At which strain along [100] under uniaxial stress does the uniaxial stress of MgZn3O4 (Amm2) reach 1.22 GPa, within 0.20 GPa? We answer this with PET-OMAD-S calculations in UPET 0.3.1. We can only run the calculations at -2, -1, +1 and +2 %.

At +2 %, the first result is 2.41 GPa. The value so far is too high. Since more stretching needs more tensile stress, we move to +1 %, which gives 1.22 GPa. That is within the tolerance, and the search ends after two runs.